Share of Na replaced by Li needed for a given Young's modulus in NaBr (rock salt)

Target: a Young's modulus of 34.6 GPa ± 0.7 GPa for NaBr (rock salt). Setting varied: share of Na replaced by Li. Method: PBEsol, run in VASP 6.6.1. Only the settings 0, 25, 50, 75 and 100 % are available for runs.

Starting at 100 %, the result is 47.0 GPa. The value from the first run, taken at an end of the range, is too high. This leaves the settings on one side only, and 75 % comes next, giving 41.3 GPa. Drawing a straight line through the last two results puts the target near 46 %. The run at 50 %, the nearest setting, gives 36.6 GPa. The step helped but did not reach the target. A run further on, at 25 %, yields 33.3 GPa. Result: no setting qualifies. The neighbours 25 % and 50 % bracket 34.6 GPa without reaching the tolerance. 25 % is nearer, with 33.3 GPa. On a straight line between them, 34.6 GPa is reached at about 35 %.